For ZrHfSe4 (single layer), the biaxial strain in its plane that gives an ionisation energy of 6.31 eV, within 0.01 eV, is sought with HSE06@PBE calculations in GPAW 26.7.0. All crystal structures had first been relaxed with PBE. Runs can be made at 0, +1, +2 and +3 % and at no other settings.

The search starts at 0 % and gets 6.03 eV. The first run used the extreme setting and gave a value that is too low, so only settings on one side remain. The next is +2 %, which gives 6.22 eV. A linear estimate from the last two runs puts the target near +2.9 %. The closest setting, +3 %, yields 6.31 eV. The result lies within tolerance, and the search is complete after three runs.